Setting the band gap of ZnPbSe2 (P3m1) by variation of pressure

Target: band gap of ZnPbSe2 (P3m1) equal to 0.751 eV, within 0.020 eV. The pressure needed is found from r2SCAN calculations in GPAW. Prior to these calculations, all structures had been relaxed with PBE. Only the settings 0, 1, 2 and 4 GPa are available for calculation.

A first run at 4 GPa gives 0.573 eV.

Since the first run, at the outermost setting, came out too low, the search is confined to the settings on one side of it. The next run, at 2 GPa, gave 0.744 eV.

This is within the tolerance, and the search ends.